### Finding a target surface energy among films with (11-20) faces

We are looking among 9 films with (11-20) faces for one with a surface energy of 1.521 J/m², give or take 0.050 J/m². Candidates are calculated one by one with r2SCAN in VASP.

For each candidate, the mean nearest-neighbour distance from earlier calculations is listed below.

| candidate | crystal structure | film | mean nearest-neighbour distance (Å) |
|---|---|---|---|
| CsGeCl3(11-20) | R3m | 11.6 Å | 2.5972 |
| AlGa4P5(11-20) | R3m | 3.8 Å | 2.2779 |
| KYS2(11-20) | R-3m | 4.1 Å | 2.7356 |
| Ba2N(11-20) | R-3m | 9.8 Å | 2.5343 |
| MgS(11-20) | wurtzite | 14.1 Å | 2.4091 |
| AlTlAsP(11-20) | P3m1 | 10.3 Å | 2.4496 |
| NiAg(11-20) | WC type | 5.4 Å | 2.4573 |
| ZnIn4P4S(11-20) | R3m | 6.2 Å | 2.4545 |
| LuB2(11-20) | P6/mmm | 9.6 Å | 2.0403 |

The choice is guided by earlier results for films with (11-20) faces, where a larger mean nearest-neighbour distance usually came with a lower surface energy. Our first run is on Ba2N(11-20), which gives 0.335 J/m². We fell short, so the next pick has a smaller mean nearest-neighbour distance. That is LuB2(11-20), with 2.0403 Å, giving 2.627 J/m². The straight line through the two most recent results hits the target at about 2.2787 Å in mean nearest-neighbour distance. Nearest remaining is AlGa4P5(11-20), at 2.2779 Å, giving 0.737 J/m². Summary of where the search ended: after three runs, the results and the guiding rule point to a mean nearest-neighbour distance between 2.0403 Å and 2.2779 Å. None of the candidates we have not yet tried sits in that window. For reference, the nearest value we found was 0.737 J/m², for AlGa4P5(11-20).